The question here is at which biaxial strain in the (0001) plane the strain normal to the plane of TaAs (WC type) reaches 2.444 %, within 0.200 %. I answered it with PBE calculations in VASP 6.6.1. Only a fixed set of settings could be run, namely -3, -1.5, +1.5 and +3 %.

At +1.5 %, the first calculation yielded −1.167 %. It is known that a crystal that is stretched in a plane usually gets thinner across it. Because the current value was too low, this pointed to −1.5 % as the next setting, and the run there gave 1.228 %. The last two runs, joined by a straight line, point to about −3.0 %. I therefore calculated at −3 % and obtained 2.515 %. The result meets the target of 2.444 % within the tolerance, which ended the search after three runs.